The question is at which biaxial strain in the (001) plane the strain normal to the plane of TiTaAl6 (P4/mmm) reaches −0.417 %, within 0.040 %. Calculations with PBE in VASP answer it. The available settings are limited to -1, -0.5, +0.5 and +1 %.

The search starts at −1 %. The result is 0.382 %. The current value is too high. From physics, a crystal that is stretched in a plane usually gets thinner across it. The search therefore moves to +0.5 %. This run gives −0.199 %. A straight line through the two latest runs suggests about +1.06 %. The run is made at +1 %, the closest available setting. It gives −0.398 %. The result lies within the tolerance. The search took three runs in total.